Using LDA in VASP 6.6.1, we look for the biaxial strain in the (0001) plane at which the mean nearest-neighbour distance of Ag2SiTeO6 (R3) comes to 1.9366 Å, with a tolerance of 0.0010 Å. For this question, the available settings are 0, +1.2, +2.4 and +3.6 %, and we cannot compute any values in between.

We start at 0 % and obtain 1.9153 Å. So far the result is too low. We know that stretching a crystal usually moves its atoms apart. This points to +2.4 %, which yields 1.9293 Å. From a linear estimate based on the last two runs, we expect the target near +3.7 %. We run at +3.6 %, the closest available setting, and obtain 1.9361 Å. Since the value is within the tolerance, the search ends.